# Volume per atom of crystals of space group P-3m1: locating a target value

Problem: which of 15 crystals of space group P-3m1 has a volume per atom of 21.38 Å³, within 0.70 Å³? The volume per atom is calculated with PET-OMAD-S in UPET, one candidate at a time. The table below gives the known mean atomic mass of each candidate.

| candidate | mean atomic mass (u) |
|---|---|
| Li13Sn5 | 38.0 |
| MgBe2N2 | 14.1 |
| Ba3Nb2ZnO9 | 53.8 |
| Lu2ScGa9 | 85.2 |
| Na2PdC2 | 35.3 |
| CaLa2Hf | 124.1 |
| Mg3Bi2 | 98.2 |
| Sc3Ge2Cl | 52.6 |
| Cu2Ir | 106.4 |
| ScInN2 | 46.9 |
| MgCu2N2 | 35.9 |
| GaIn2As3 | 87.4 |
| ZnBe2Cu3 | 45.7 |
| Sn3TeSe2 | 106.9 |
| HfSiO4 | 45.1 |

Within crystals of space group P-3m1, earlier results show that candidates with a higher mean atomic mass mostly have a larger volume per atom. The next candidate is chosen accordingly. For Sn3TeSe2, the first candidate, the calculated volume per atom is 27.80 Å³. To lower the result, Lu2ScGa9 is taken next, with a lower mean atomic mass of 85.2 u. It gives 17.40 Å³. A straight line through the last two results puts the target at a mean atomic mass of about 93.5 u. Of the remaining candidates, Mg3Bi2 comes nearest (98.2 u). It gives 27.56 Å³. Fitting a straight line to the last two results gives a mean atomic mass of roughly 90.3 u. Of those left, GaIn2As3 (87.4 u) is nearest, and its value is 21.24 Å³. The result is within the tolerance, so this is the crystal that was looked for.